For KGeAsCl2 (P-6m2), the pressure is to be found at which the lattice parameter a comes to 4.3656 Å ± 0.0100 Å. Each setting is calculated with PBE in VASP. Within this protocol, a run can be made at each of 0, 1.5, 3 and 4.5 GPa, and at no setting outside this list.

A first calculation at 0 GPa returns 4.4468 Å. So far the result is too high. It is known that pressure usually shortens the lattice parameters. The search therefore continues with 3 GPa, and the calculation returns 4.3021 Å. From the last two results a linear estimate of 1.7 GPa follows. The nearest available setting to this is 1.5 GPa, which gives 4.3632 Å. The result lies close enough to the target of 4.3656 Å, and the search stops after three runs.